## Screening crystals that contain iron for a target net spin moment per atom

The goal is a net spin moment per atom of 1.720 μB, within 0.050 μB. We test 9 crystals that contain iron one by one, using PBEsol in Quantum ESPRESSO 7.5. Before these calculations, all structures had been relaxed with PBE. Known values of density of states near the Fermi level from earlier calculations:

```
candidate           structure  DOS within 0.2 eV of the Fermi level (states/eV per atom)
MnFe3Ni2Pd2              P4mm                                                      0.783
AlFeNi2                P4/mmm                                                      0.788
MnFeCo6                P4/mmm                                                      1.408
LaFeO3       cubic perovskite                                                      0.428
FeCo                  WC type                                                      1.455
Fe2PdPt                P4/mmm                                                      0.669
FePt                   P4/mmm                                                      0.678
FeNiPtRe                 Pmmm                                                      1.282
Ca2TaFeO6              P4/mmm                                                      0.274
```

For crystals that contain iron, density of states near the Fermi level and net spin moment per atom mostly rise together in earlier results. A higher density of states near the Fermi level therefore suggests a larger net spin moment per atom. For FeNiPtRe, the first candidate, the net spin moment per atom is 0.588 μB. Since the value is too low, we try FeCo. Its density of states near the Fermi level of 1.455 states/eV per atom is higher. The result is 2.071 μB. Linear estimate: a density of states near the Fermi level of about 1.414 states/eV per atom. Nearest remaining candidate: MnFeCo6, at 1.408 states/eV per atom. Result: 1.816 μB. We report a negative result. Based on the data and the selection rule, the sought crystal should have a density of states near the Fermi level from 1.282 states/eV per atom to 1.408 states/eV per atom. The remaining candidates all lie outside this interval. MnFeCo6 came closest, with 1.816 μB.